Among 15 crystals that contain silicon, one is sought whose band gap equals 3.256 eV within 0.300 eV. The candidates are calculated one after the other with GLLB-SC in GPAW. Before these calculations, the structures were relaxed with PBE.

Already known for all candidates is the mean atomic mass, listed in the table below.

| candidate | structure | mean atomic mass (u) |
|---|---|---|
| Si5Ge6Sn | P-4m2 | 57.9 |
| MgSiP2 | I-42d | 28.6 |
| Si3Sn | Fmm2 | 50.7 |
| HfSiO4 | Cmmm | 45.1 |
| SiSnC2 | R3m | 42.7 |
| Si3Ge | P3m1 | 39.2 |
| SiSeS | I2_12_12_1 | 46.4 |
| HfSiGe2N4O2 | P1 | 44.0 |
| SnSiO4 | Cmmm | 35.1 |
| SiO2 | P6_422 | 20.0 |
| RbAlSiO4 | P6_3 | 29.2 |
| Mg2SiGeN4 | P2_1 | 25.7 |
| SiGe5 | P3m1 | 65.2 |
| MgSiO3 | C2/c | 20.1 |
| Zr3Si3N8 | C2 | 33.6 |

The choice is guided by earlier results for crystals that contain silicon: where the mean atomic mass is higher, the band gap mostly takes a smaller value.

Starting with MgSiO3, the calculated band gap is 8.235 eV.

The result lies above the target. The next choice is therefore SiSnC2, whose mean atomic mass of 42.7 u is higher. Its result is 1.932 eV.

The last two results suggest, by a linear estimate, a mean atomic mass of about 38.0 u. Si3Ge is closest among those left, at 39.2 u. It yields 0.449 eV.

The rule of thumb fails for Si3Ge, whose result moved away from the target. The mean atomic mass is thus not decisive on its own, and further candidates are calculated. To raise the result, the search moves to a lower mean atomic mass: Mg2SiGeN4, with 25.7 u, gives 5.506 eV.

A straight line through the last two results puts the target at a mean atomic mass of about 31.7 u. Of the crystals left, Zr3Si3N8 comes nearest, with 33.6 u. It gives 3.403 eV.

This lies within the tolerance, and the crystal is accordingly the one sought.